Goal: a mean nearest-neighbour distance of 1.993 Å, to within 0.040 Å. The candidates are 12 crystals that contain lead. PBE calculations in VASP are run for one at a time.

For every candidate, the mean atomic mass is known in advance:

| candidate | mean atomic mass (u) |
|---|---|
| VGe2Pb (R3m) | 101 |
| SiGe2PbTe5 (Cm) | 113 |
| ZnPb4Se4S (I4mm) | 124 |
| Sr2ZrPbO6 (Fm-3m) | 57 |
| Ca2PbCl6 (P-3m1) | 56 |
| SrCu2PbSe4 (Ama2) | 92 |
| Re2PbO6 (R-3m) | 75 |
| Zn5PbSe6 (P3m1) | 84 |
| In2PbO4 (Cc) | 72 |
| Pb6SeS5 (C2/m) | 124 |
| SiPbC2 (P3m1) | 65 |
| Hf2Si3PbN8 (Pm) | 54 |

We can use a trend here. Earlier results for crystals that contain lead show that the mean nearest-neighbour distance is mostly larger where the mean atomic mass is higher. This points to the next candidate.

For SrCu2PbSe4, the first candidate, the calculation gives 2.583 Å. The value is above the target. Next is Hf2Si3PbN8, with a lower mean atomic mass of 54 u. It gives 1.843 Å. Draw a straight line through the last two results. It reaches the target near a mean atomic mass of 62 u. The closest remaining candidate is SiPbC2 (65 u), which gives 2.025 Å. Close enough. This is the crystal with a result near 1.993 Å, and no more candidates are needed.